We want to know at which volume per atom the band gap of Li2S (antifluorite) reaches 3.42 eV, within 0.01 eV. We answer this with revPBE+D3(BJ) calculations in the unnamed code. Runs are available at 13.874, 14.151, 14.429, 15.044 and 15.498 Å³ and at no other settings.

Starting at 14.429 Å³, we get a result of 3.46 eV.

Since the result is above the target and one run gives no direction, we add a run at 14.151 Å³, which yields 3.44 eV.

The linear estimate from the last two runs is about 13.87 Å³. The nearest setting we can use is 13.874 Å³, and it gives 3.42 eV.

That is within the tolerance, and the search stops here, after three runs in total.